Which of 11 crystals that contain sulfur has an effective hole mass of 0.163 mₑ, within 0.030 mₑ? Candidates were calculated one at a time with LDA in GPAW. Before these calculations, the structures had been relaxed with r2SCAN+D3(BJ). Values of the minimum direct gap from earlier calculations are given below for all candidates.

| candidate | structure | minimum direct gap (eV) |
|---|---|---|
| Sn3Se2S4 | C2/m | 0.958 |
| BiSbS2I2 | Pmn2_1 | 1.544 |
| ZnPS3 | C2/m | 2.277 |
| PtSnS4 | C2/m | 1.216 |
| ZrSn3S8 | P2/m | 0.862 |
| GaIn3Se3S | Cm | 0.373 |
| WSeS | P-6m2 | 0.885 |
| Sn3Se4S2 | P3m1 | 0.863 |
| In4Se3S | C2/m | 0.328 |
| WSeS | P-3m1 | 1.646 |
| Hf3SeS5 | R3 | 1.308 |

Earlier results for crystals that contain sulfur showed that those with a larger minimum direct gap mostly had a larger effective hole mass. This guided the choice of candidates.

The first candidate was WSeS (P-6m2), with an effective hole mass of 0.749 mₑ. Being too high, the result pointed to a smaller minimum direct gap. In4Se3S (0.328 eV) was calculated next and gave 0.118 mₑ. A straight line through the last two results put the target at a minimum direct gap of about 0.368 eV. Of the candidates left, GaIn3Se3S came nearest, at 0.373 eV, and gave 0.175 mₑ. Its result matched 0.163 mₑ within the tolerance, which made it the crystal looked for.